Screening crystals that contain calcium by maximum zone-centre phonon frequency without LO shift

Among 13 crystals that contain calcium, the aim is to find one with a maximum zone-centre phonon frequency without LO shift of 661.51 cm⁻¹, within 20.00 cm⁻¹, by calculating the maximum zone-centre phonon frequency without LO shift with SevenNet-l3i5 in SevenNet for one candidate after another. The bulk modulus of each candidate is known from earlier calculations and is listed below.

```
candidate            bulk modulus (GPa)
SrCa2F6 (P-3m1)                   75.98
SrCaHf2O6 (Amm2)                 146.39
CaHf2SnO6 (Amm2)                 110.71
BaCaRu2O6 (P4/mmm)               155.79
Ca2MgZn3O6 (R3)                   98.40
BaCaNb2O6 (P4/mmm)               168.00
CaSn2PbO6 (P4/mmm)               145.40
Ca2ZnCdSe4 (P4/mmm)               54.40
CaSc2ZrO6 (R3)                   147.72
SrCaSn2Se6 (Fm-3m)                45.61
Ca2ZrSnO6 (P4/mmm)               153.46
CaSc2SnO6 (R-3)                  121.43
SrCa2As2 (P-3m1)                  36.89
```

Earlier results for crystals that contain calcium show that those with a higher bulk modulus mostly have a higher maximum zone-centre phonon frequency without LO shift, which guides the choice among these candidates. First comes SrCaSn2Se6, with a maximum zone-centre phonon frequency without LO shift of 222.63 cm⁻¹. With the result below the target, CaSn2PbO6 is chosen for its higher bulk modulus of 145.40 GPa. It gives 746.16 cm⁻¹. By a linear estimate from the last two results, the target corresponds to a bulk modulus of about 129.26 GPa. The closest remaining candidate, CaSc2SnO6 at 121.43 GPa, gives 649.12 cm⁻¹. Since this is within the tolerance of the target value, this crystal is the one that was looked for, found after three runs.